We look among 14 films with (11-20) faces for an ionisation energy of 9.013 eV within 0.200 eV, calculating one candidate after another with PBE0@PBE in GPAW 26.7.0. Before these calculations, the structures were relaxed using PBEsol.

The table lists the band gap of every candidate, as known from earlier calculations.

```
candidate          crystal structure                    film  band gap (eV)
RbKCl2(11-20)                   R-3m                  11.3 Å            6.3
AlInP2(11-20)                    R3m                   6.0 Å            1.9
K4ZnAs2(11-20)                  R-3m                  11.4 Å            1.8
MgGeN2(11-20)                   P3m1                  16.0 Å            2.5
AlAs(11-20)                 wurtzite                   6.0 Å            2.3
LiTaO3(11-20)                    R3c                   7.7 Å            5.7
Ge3TeSeS(11-20)                 P3m1                   5.9 Å            1.6
In2AsP(11-20)                   P3m1                   8.4 Å            2.6
BaCaF4(11-20)                   R-3m                   4.1 Å            8.4
MgZnSe2(11-20)                  P3m1                   4.1 Å            4.6
RbBa2PCl2(11-20)               P-6m2                   4.5 Å            2.4
Li2TaNbO6(11-20)                 R-3                   7.7 Å            5.4
Li2Ga2TeS3(11-20)                  –  8 Å, Te at the surface            3.4
BaAg2S2(11-20)                 P-3m1                   6.5 Å            2.9
```

In earlier results for films with (11-20) faces, band gaps and ionisation energies mostly rise together, a larger band gap going with a higher ionisation energy. This guides the choice. First: Ge3TeSeS(11-20), giving 5.310 eV. Too low. Next is RbKCl2(11-20), whose band gap is larger (6.3 eV). Result: 7.143 eV. Below the target, so a larger band gap is needed: BaCaF4(11-20), at 8.4 eV, gives 9.038 eV. This matches 9.013 eV within the tolerance, so this crystal is the one looked for.